For AlP (zinc blende), the thickness of a film with (110) faces is varied until the minimum direct gap is within 0.010 eV of 1.764 eV. The runs use revPBE+D3(BJ) in VASP. The crystal structures were relaxed with PBE before these calculations. No runs can be made at settings other than 3.9, 7.8, 11.7 and 15.6 Å.

The initial run is at 15.6 Å. It gives 1.727 eV.

Starting from an extreme setting gave a value that is too low. That leaves settings on one side only, and the next run, with 11.7 Å, gives 1.761 eV. This meets the target within the tolerance. The search ends after two runs.